### How the mean nearest-neighbour distance of MoSe2 (R3m) depends on biaxial strain in the (0001) plane

We want the biaxial strain in the (0001) plane at which MoSe2 (R3m) has a mean nearest-neighbour distance of 2.526 Å, give or take 0.001 Å. I used PBE+D3(BJ) in the unnamed code to find it. The settings available to me are -1.5, -0.75, 0, +0.75 and +1.5 %, and nothing in between.

I started at -1.5 %. That gives 2.517 Å. Right now the value is too low. Since stretching a crystal usually moves its atoms apart, I moved to 0 %. The value there is 2.526 Å. This is close enough to 2.526 Å. The search ends after two runs.